### Matching a set formation energy: survey of crystals that contain titanium

This memo sets out a search among 9 crystals that contain titanium for a formation energy of -0.865 eV/atom within 0.060 eV/atom, calculating one candidate at a time with PET-OMat-S in UPET 0.3.1. Values of mean nearest-neighbour distance from earlier calculations are available for all candidates and are given here.

```
candidate   structure  mean nearest-neighbour distance (Å)
TiTaNb2Co8        R3m                                 2.49
ZrTiGe2        Pmn2_1                                 2.66
Ti2TaAl6         C222                                 2.72
Ti4CN3           R-3m                                 2.13
ZrTiSi4          C2/m                                 2.53
Ti2SiGe3         P2/c                                 2.62
TiMn2Co4Sb     P4/nmm                                 2.56
Ti2FeSeS2          C2                                 2.46
Zr2Hf2TiN5       Immm                                 2.24
```

Past results for crystals that contain titanium suggest that a larger mean nearest-neighbour distance mostly means a higher formation energy, and this is used to guide the search.

Starting with Zr2Hf2TiN5, the formation energy comes out at -1.784 eV/atom.

The value falls short of the target. We therefore moved to ZrTiSi4, whose mean nearest-neighbour distance is larger at 2.53 Å, and obtained -0.580 eV/atom.

The last two results, joined by a straight line, point to a mean nearest-neighbour distance of about 2.46 Å. Ti2FeSeS2, with 2.46 Å, is the closest remaining candidate and gives -0.894 eV/atom.

This crystal meets the requirement, and no further candidates need checking.